Exercise: find the biaxial strain in the (001) plane for which the volume per atom of SiC (Amm2) equals 11.661 Å³ to within 0.020 Å³. We use PBE, as implemented in SIESTA. Only the settings 0, +1, +2 and +3 % are available for the calculations.

Step 1: run at 0 %. The value is 11.199 Å³. We have a value that is too low. It is known that stretching a crystal usually gives it more volume. That points the search toward +2 %. With +2 % we obtain 11.516 Å³. We draw a straight line through the last two results. It meets the target near +2.9 %. We run at +3 %, the closest setting, and get 11.672 Å³. We are done. The setting +3 % gives 11.672 Å³, which meets the target of 11.661 Å³. In total we needed three runs.